## Films with (11-20) faces: search for a given electron affinity

Among 10 films with (11-20) faces, we looked for an electron affinity of 4.03 eV to within 0.08 eV, calculating one candidate at a time with r2SCAN in GPAW. The crystal structures had been relaxed with LDA before these calculations. The table below lists the band gap of each candidate, taken from earlier calculations.

| candidate | crystal structure | film | band gap (eV) |
|---|---|---|---|
| NaYF4(11-20) | R-3m | 7.7 Å | 7.0 |
| BeGeAs2(11-20) | R3m | 7.6 Å | 0.4 |
| CdHgTeSe(11-20) | P3m1 | 8.8 Å | 1.4 |
| Ga3SbAsP(11-20) | P3m1 | 6.0 Å | 0.4 |
| GaInBiAs(11-20) | P3m1 | 4.3 Å | 1.6 |
| GaInAsP(11-20) | R3m | 8.1 Å | 1.5 |
| Al2BiAs(11-20) | R3m | 8.4 Å | 0.9 |
| NaAlSeS(11-20) | R3m | 16.2 Å | 2.4 |
| GaBP2(11-20) | R3m | 7.0 Å | 1.0 |
| GaP(11-20) | wurtzite | 7.6 Å | 2.1 |

Earlier results had shown that, for films with (11-20) faces, the band gap and electron affinity mostly move in opposite directions, a larger band gap going with a smaller electron affinity. This informed the choice.

A first calculation for NaYF4(11-20) gave 0.82 eV.

This was too low, so a crystal with a smaller band gap came next: GaP(11-20), whose band gap is 2.1 eV. It gave 3.76 eV.

A straight line through the last two results put the target at a band gap of about 1.6 eV. The nearest remaining candidate was GaInBiAs(11-20) (1.6 eV), which gave 3.49 eV.

The result for GaInBiAs(11-20) moved away from the target, against the rule of thumb, so the band gap was not all that counted. The search went on. Since the result was too low, we chose Al2BiAs(11-20), with a smaller band gap (0.9 eV). Its result was 3.99 eV.

So this was the crystal in question, found after four runs.